The search ran over 9 crystals that contain zinc, looking for a band gap of 0.928 eV within 0.080 eV. Candidates were calculated one after another with PBEsol in GPAW.

We already had the mean atomic mass for each candidate, as the table below shows.

\begin{tabular}{lr}
\hline
candidate & mean atomic mass (u) \\
\hline
Mg3ZnSi2O8 (R-3m) & 23.0 \\
ZnAg3 (Cu3Au type) & 97.2 \\
ZnS (P6\_3mc) & 48.7 \\
TiZnCu2Te4 (Aem2) & 93.8 \\
ZnP2 (P4\_12\_12) & 42.4 \\
MgZn2Cd3O6 (Cm) & 49.0 \\
Zn3CdTe3Se (Pmm2) & 96.3 \\
ZnCd3SeS3 (Cm) & 72.2 \\
K4ZnCd3O6 (P1) & 46.8 \\
\hline
\end{tabular}

Earlier work on crystals that contain zinc had shown that a higher mean atomic mass mostly meant a smaller band gap, so we chose accordingly.

Our first calculation was for ZnAg3 and gave a band gap of 0.000 eV.

That was too low, so the next crystal had a lower mean atomic mass. It was ZnCd3SeS3, with 72.2 u, and it gave 0.951 eV.

So this crystal was the one, and the search ended.